This problem asks for the share of Si replaced by Sn that brings the mean nearest-neighbour distance of Si2GeN4 (R3m) to 1.8761 Å, within 0.0060 Å. Each run is a PET-OMat-S calculation in UPET 0.3.1. Runs are possible at 0, 25, 50, 75 and 100 %, and at no intermediate or other setting.

A first run is made at 25 %. It gives 1.8895 Å.

The value is too high, but the direction in which to move is not yet known. A second run is therefore made at 75 %, giving 1.9810 Å.

The direction of the last step was wrong. The next run, at 0 % on the other side, gives 1.8583 Å.

The search ends without a setting that reaches 1.8761 Å within the tolerance. Between the neighbouring settings 0 % and 25 % the target is crossed, but neither result is close enough. Of the two, 25 % comes closest with 1.8895 Å. Interpolating linearly gives about 14 %.